Which biaxial strain in the (001) plane brings the strain normal to the plane of Ni3Cu3Sn2 (Pmm2) to -1.044 %, within 0.100 %? Calculations with PBEsol, carried out in SIESTA 5.4.2, settle this. Runs are possible at -1, -0.5, +0.5 and +1 % and at no other setting.

A first calculation at -1 % gives 1.303 %. At this stage the value is too high. Because a crystal that is stretched in a plane usually gets thinner across it, the search moves to +0.5 %. The result is -0.704 %. The last step went the right way but not far enough. The next run, further on at +1 %, gives -1.315 %. The search therefore finds no suitable setting. The target of -1.044 % lies between the results of the adjacent settings +0.5 % and +1 %. Both lie outside the tolerance. The closer one is +1 %, which yields -1.315 %. Interpolating linearly between the two gives about +0.78 %.